# Target maximum zone-centre phonon frequency without LO shift of Si7Ge (P-43m): scan over strain along [111] under uniaxial stress

The task was to find the strain along [111] under uniaxial stress at which the maximum zone-centre phonon frequency without LO shift of Si7Ge (P-43m) reached 487.3 cm⁻¹, within 0.7 cm⁻¹. This was answered with calculations using PBE in VASP 6.6.1. Runs were limited to -2, -1, 0, +1 and +2 %, and the answer was sought among these settings only.

Starting at 0 %, the calculation returned 490.4 cm⁻¹.

The value was above the target. Since a single run gave no direction, we tried +1 % next, which gave 488.6 cm⁻¹.

Drawing a straight line through the last two results gave about +1.7 % for the target. The run at +2 %, the nearest possible setting, gave 486.8 cm⁻¹.

This met the requirement, and no further runs were made.